A target volume per atom for BP (zinc blende) and the biaxial strain in the (001) plane that yields it

The volume per atom of BP (zinc blende) depends on the biaxial strain in the (001) plane. We look for the biaxial strain in the (001) plane that gives 11.718 Å³, within 0.020 Å³. For this we run r2SCAN+D3(BJ)-ATM calculations in the unnamed plane-wave code. The calculations can be done only at 0, +0.75, +1.5 and +2.25 %.

The first run is at +2.25 %. It gives 11.980 Å³.

Our value is too high. It is known that stretching a crystal usually gives it more volume. This points to +0.75 % as the next setting. With +0.75 %, the value is 11.704 Å³. The value lies within the tolerance. We stop after two runs.